Goal: find the biaxial strain in its plane at which GeSe (single layer) has a minimum direct gap of 1.347 eV, give or take 0.020 eV. Method: PBE in Quantum ESPRESSO. Calculations were possible at 0, +1.5, +3 and +6 %, and at no other settings.

Run 1 at 0 % comes out at 1.158 eV. The value from the first run is too low, and that run used the end setting of the range. So the only settings worth trying are on the opposite side. With +3 % the result is 1.350 eV. This one is inside the tolerance, and the search ends with two runs.